Density of SiGeO4 (P2_1) as a function of biaxial strain in the (001) plane

The question is this. At what biaxial strain in the (001) plane does the density of SiGeO4 (P2_1) reach 2.853 g/cm³, within 0.010 g/cm³? We answer it with CHGNet 0.3.0 calculations in the chgnet package. Bear in mind that the runs are limited to -3, -1.5, 0, +1.5 and +3 %.

We start at −1.5 %. The result is 2.917 g/cm³. The current value is too high. It is known that stretching a crystal usually lowers its density. This points towards 0 %, which gives 2.847 g/cm³.

This is within the tolerance, so the search ends. To hit 2.853 g/cm³ exactly, one would need about −0.13 %, by interpolation between the runs.